The search seeks, among 9 crystals of space group P4/mmm, one with an elastic constant C44 of 106.6 GPa to within 0.7 GPa, calculating each candidate in turn with rigid-ion Morse in LAMMPS 22 Jul 2025.

From earlier calculations, the candidates have the following mean nearest-neighbour distances.

| candidate | mean nearest-neighbour distance (Å) |
|---|---|
| BaSr2Ge3O9 | 2.08 |
| SrZrAl2O6 | 1.99 |
| BaSrTiSnO6 | 2.15 |
| Ba2CaTi3O9 | 2.12 |
| Sr3Ti2SnO9 | 2.13 |
| Ba2ZrGeO6 | 2.14 |
| MgCo3O4 | 2.12 |
| CaTi2ZnO6 | 2.07 |
| SrZnO2 | 2.41 |

In earlier results for crystals of space group P4/mmm, those with a larger mean nearest-neighbour distance mostly showed a lower elastic constant C44. Candidates are chosen with this in mind.

Sr3Ti2SnO9 is taken first and gives 110.4 GPa. To lower the result, Ba2ZrGeO6, with a larger mean nearest-neighbour distance of 2.14 Å, is calculated next: 108.9 GPa. Too high, so the search turns to a larger mean nearest-neighbour distance, choosing BaSrTiSnO6 (2.15 Å), which gives 106.6 GPa. This crystal meets the criterion, and the search concludes after three runs.